# Searching crystals that contain sulfur for a given minimum direct gap

Question: which of 11 crystals that contain sulfur has a minimum direct gap of 0.87 eV, within 0.06 eV? Minimum direct gap was calculated one candidate at a time with PBE+D3(BJ) in VASP.

Each candidate already has a calculated volume per atom from earlier work. These are the values:

| candidate | structure | volume per atom (Å³) |
|---|---|---|
| Zn2In2S5 | P6_3mc | 21.8 |
| ZnGa2S4 | P-42m | 20.4 |
| BiSbS3 | P2_1/m | 24.7 |
| SI2O6 | C2/c | 16.5 |
| Zr4SeS7 | Pm | 22.5 |
| PtSn2S6 | P-3m1 | 20.8 |
| Hg3TeS2 | C2 | 26.3 |
| W3MoSe4S4 | Pmm2 | 18.6 |
| ZnCdSeS | P3m1 | 23.8 |
| ZrHfTiS6 | R3 | 20.5 |
| Mo4TeSe6S | Pm | 20.0 |

The choice is guided by earlier results for crystals that contain sulfur, where a larger volume per atom mostly came with a smaller minimum direct gap.

First candidate: Zr4SeS7, with a minimum direct gap of 0.69 eV. The result is too low. Zn2In2S5, whose volume per atom is 21.8 Å³ and so smaller, gives 0.18 eV. The result for Zn2In2S5 moved away from the target, against the rule of thumb, so volume per atom is not the only factor. Since the value is too low, a smaller volume per atom is needed. W3MoSe4S4, with 18.6 Å³, gives 1.06 eV. A linear estimate through the last two runs gives about 19.3 Å³ in volume per atom. The closest candidate not yet run is Mo4TeSe6S, at 20.0 Å³. It gives 1.01 eV. The result is too high. ZrHfTiS6, whose volume per atom is 20.5 Å³ and so larger, gives 0.90 eV. That is close enough to 0.87 eV to be within the tolerance, so this crystal is the one sought.